A screen of crystals of space group P-42_1m for a given formation energy

This record asks which of 10 crystals of space group P-42_1m has a formation energy of -2.239 eV/atom, to within 0.100 eV/atom. The formation energy is calculated for one candidate at a time with PBEsol in Quantum ESPRESSO 7.5. The candidates and their volumes per atom, as obtained in earlier calculations, are as follows:

| candidate | volume per atom (Å³) |
|---|---|
| NaSi5 | 17.83 |
| NaSn5 | 28.87 |
| LiMnPO4 | 12.57 |
| Cu3Se2 | 16.68 |
| ZrHfN | 15.40 |
| NaPb5 | 32.37 |
| NaGe5 | 20.42 |
| GeSnSe4 | 25.23 |
| HfNbO4 | 12.08 |
| MgTa2O6 | 11.54 |

Earlier work on crystals of space group P-42_1m suggests that their volumes per atom and formation energies mostly rise together, a larger volume per atom going with a higher formation energy. That guided the selection here.

The search begins with NaPb5, whose formation energy comes out at 0.043 eV/atom. To bring the value down, a candidate with a smaller volume per atom is needed. NaGe5, whose volume per atom is 20.42 Å³, gives 0.008 eV/atom. With the result too high, the next choice is HfNbO4, which has a smaller volume per atom (12.08 Å³). The calculation gives -3.035 eV/atom. On a linear estimate the target corresponds to a volume per atom of about 14.26 Å³. Among those left, ZrHfN lies closest with 15.40 Å³. Its result is -1.400 eV/atom. Taking the last two results as points on a straight line places the target at a volume per atom near 13.70 Å³. With 12.57 Å³, LiMnPO4 is the nearest remaining candidate. It gives -2.108 eV/atom. The search ended without a match. On the results gathered and the rule that guided the search, the wanted crystal should have a volume per atom between 12.08 Å³ and 12.57 Å³, but none of the untried candidates falls in that range. The closest result was that of LiMnPO4, at -2.108 eV/atom.